### Finding the pressure that gives MgO (rock salt) a target density

Calculations with PBE in Quantum ESPRESSO are used to find out at which pressure the density of MgO (rock salt) equals 3.536 g/cm³, to within 0.007 g/cm³. Calculations are possible at 0, 1.5, 3 and 6 GPa. Settings in between these values are not covered.

At 0 GPa, the first calculation gives 3.473 g/cm³.

Because pressure raises the density, and the value so far is too low, the workflow moves to 1.5 GPa. This run gives 3.507 g/cm³.

The last two results define a straight line that reaches the target at about 2.8 GPa. Since the closest setting available is 3 GPa, the next run uses it and gives 3.541 g/cm³.

This value matches 3.536 g/cm³ within the tolerance, which ends the search.

Here is the complete set of runs from this workflow, arranged by the order of execution.

| pressure (GPa) | density (g/cm³) |
|---|---|
| 0 | 3.473 |
| 1.5 | 3.507 |
| 3 | 3.541 |